Here 12 crystals with the rock-salt structure are screened for a Fermi velocity of 4.679 ×10⁵ m/s, within 0.300 ×10⁵ m/s. The Fermi velocity of each candidate is computed separately with rSCAN in VASP 6.6.1.

Each candidate's mean atomic mass is already available. The values are given below.

```
candidate,mean atomic mass (u)
NbC,52
BiSe,144
TaC,96
GaBi,139
ZrN,53
CdTe,120
VC,31
GeSn,96
YS,60
PdTe,117
VN,32
GaAs,72
```

Earlier results for crystals with the rock-salt structure point to a relation between mean atomic mass and Fermi velocity. A higher mean atomic mass mostly comes with a higher Fermi velocity. The search is guided by this relation. The first candidate, TaC, gives 10.022 ×10⁵ m/s. The result is above the target. The next candidate, VC, has a lower mean atomic mass of 31 u and gives 4.845 ×10⁵ m/s. The target was 4.679 ×10⁵ m/s, and this result lies within the tolerance. This crystal is therefore the one that was sought.